## Searching among crystals that contain sulfur for a target band gap

To find which of 14 crystals that contain sulfur reaches a band gap of 2.24 eV within 0.10 eV, the candidates are calculated one by one with HSE06 in VASP 6.6.1. Before these calculations, all structures were relaxed with r2SCAN. Each candidate's mean atomic mass is known in advance, as the following table shows.

| candidate | structure | mean atomic mass (u) |
|---|---|---|
| Rb2PbSeSO6 | R-3m | 53.20 |
| CdHgSeS | Pmm2 | 106.01 |
| MgCdTeS | P3m1 | 74.09 |
| Mg2ZnHgS4 | I-42m | 55.35 |
| Mg6Si2SO | C2/m | 25.01 |
| Cd4TeSeS2 | Cm | 90.04 |
| HfBeAg2S4 | I-42m | 66.44 |
| SrPtS2O | Cmcm | 72.56 |
| Cd2SeS | P-4m2 | 83.96 |
| Zn3TeS2 | I-4m2 | 64.64 |
| TaS | I4_1md | 106.50 |
| NaInS2 | I-42d | 50.48 |
| NbCu3Se3S | R3m | 69.06 |
| AlAuS2 | P6_3/mmc | 72.02 |

Among crystals that contain sulfur, a higher mean atomic mass has mostly gone with a smaller band gap in earlier results, and the choice of candidates follows this.

A first calculation for TaS yields 0.00 eV.

The result is too low, so the next candidate should have a lower mean atomic mass: HfBeAg2S4, at 66.44 u, which gives 2.90 eV.

According to a linear estimate from the last two results, the target lies at a mean atomic mass of about 75.56 u. Among those left, MgCdTeS is nearest (74.09 u) and gives 1.46 eV.

A straight line through the last two results puts the target at a mean atomic mass of about 69.95 u. Of the candidates left, NbCu3Se3S comes nearest at 69.06 u, and it gives 2.30 eV.

With this result inside the tolerance, the search among crystals ends after four runs.